### Screening crystals of space group C2 for a target band gap

We want to find, among 14 crystals of space group C2, one whose band gap is 3.4 eV to within 0.1 eV. Each candidate is calculated in turn with PBE+D3 in CP2K. We start from the mean nearest-neighbour distance of each candidate, which earlier calculations provide, as shown in the following table.

<table>
<tr><th>candidate</th><th>mean nearest-neighbour distance (Å)</th></tr>
<tr><td>Si3CO8</td><td>1.5328</td></tr>
<tr><td>Hg3TeS2</td><td>2.4917</td></tr>
<tr><td>Hg3SeS2</td><td>2.4436</td></tr>
<tr><td>As4S3O3</td><td>1.9883</td></tr>
<tr><td>SiS2</td><td>2.1432</td></tr>
<tr><td>MgCdAs2O7</td><td>1.8019</td></tr>
<tr><td>Te2Se</td><td>2.7456</td></tr>
<tr><td>TeSe2</td><td>2.5767</td></tr>
<tr><td>Bi4S3O3</td><td>2.4142</td></tr>
<tr><td>P4S3O3</td><td>1.8157</td></tr>
<tr><td>Sb4S3O3</td><td>2.2190</td></tr>
<tr><td>Si3SnO8</td><td>1.6601</td></tr>
<tr><td>Ga2In2SbAs2P</td><td>2.5000</td></tr>
<tr><td>Zn6TeSe3S2</td><td>2.3967</td></tr>
</table>

For crystals of space group C2, earlier results suggest that the mean nearest-neighbour distance and the band gap mostly move in opposite directions, so those with a larger mean nearest-neighbour distance tend to have a smaller band gap. This guides the choice.

For Si3CO8, the first candidate, the calculation yields 6.3 eV. Because the result is too high, we choose SiS2 next, whose mean nearest-neighbour distance of 2.1432 Å is larger. Its value is 2.1 eV. Fitting a straight line through the two most recent results gives a mean nearest-neighbour distance of about 1.9543 Å, and the nearest remaining candidate, As4S3O3 at 1.9883 Å, yields 2.1 eV. Because the result is too low, we choose Si3SnO8 next, whose mean nearest-neighbour distance of 1.6601 Å is smaller. Its value is 3.4 eV. This crystal therefore fulfils the search, which ends after four runs.